This memo sets out a search among 13 films with (0001) faces that contain tin for a work function of 3.645 eV within 0.040 eV, calculating one candidate at a time with PBEsol in the unnamed code. The mean nearest-neighbour distance of each candidate is known from earlier calculations and is listed below.

```json
[
  {"candidate": "Mg3Zn3Sn2(0001)", "crystal structure": "–", "film": "10 Å, Zn at the surface", "mean nearest-neighbour distance (Å)": 2.87},
  {"candidate": "Hf5Sn6Sb4(0001)", "crystal structure": "–", "film": "13 Å, Sb at the surface", "mean nearest-neighbour distance (Å)": 2.94},
  {"candidate": "Ti3Mn3Sn2(0001)", "crystal structure": "–", "film": "8 Å, Ti at the surface", "mean nearest-neighbour distance (Å)": 2.53},
  {"candidate": "MoSiSn(0001)", "crystal structure": "P3_212", "film": "11.7 Å", "mean nearest-neighbour distance (Å)": 2.58},
  {"candidate": "Ge3Sn2Pb3(0001)", "crystal structure": "–", "film": "11 Å, Ge at the surface", "mean nearest-neighbour distance (Å)": 2.96},
  {"candidate": "Mg3Sn(0001)", "crystal structure": "P6_3/mmc", "film": "7.7 Å", "mean nearest-neighbour distance (Å)": 3.14},
  {"candidate": "Cu3Sn2Pb3(0001)", "crystal structure": "–", "film": "11 Å, Cu at the surface", "mean nearest-neighbour distance (Å)": 2.68},
  {"candidate": "Hf5In4Sn6(0001)", "crystal structure": "–", "film": "13 Å, In at the surface", "mean nearest-neighbour distance (Å)": 2.94},
  {"candidate": "Cu2Sn3(0001)", "crystal structure": "P6_3/mmc", "film": "12.6 Å", "mean nearest-neighbour distance (Å)": 2.62},
  {"candidate": "Mn3Fe3Sn2(0001)", "crystal structure": "–", "film": "8 Å, Fe at the surface", "mean nearest-neighbour distance (Å)": 2.49},
  {"candidate": "Mg2PtSn(0001)", "crystal structure": "P6_3/mmc", "film": "8.4 Å", "mean nearest-neighbour distance (Å)": 2.71},
  {"candidate": "Mn3Ni3Sn2(0001)", "crystal structure": "–", "film": "8 Å, Ni at the surface", "mean nearest-neighbour distance (Å)": 2.52},
  {"candidate": "Mn3Sn(0001)", "crystal structure": "P6_3/mmc", "film": "6.4 Å", "mean nearest-neighbour distance (Å)": 2.53}
]
```

In films with (0001) faces that contain tin, earlier calculations show the work function tending to be smaller when the mean nearest-neighbour distance is larger. Candidates are chosen with this in mind.

We began with Mg3Zn3Sn2(0001), which gives 4.314 eV. Being too high, this points towards a larger mean nearest-neighbour distance. The candidate Mg3Sn(0001), with a mean nearest-neighbour distance of 3.14 Å, gives 3.659 eV. This crystal fits the target, and the search stops here.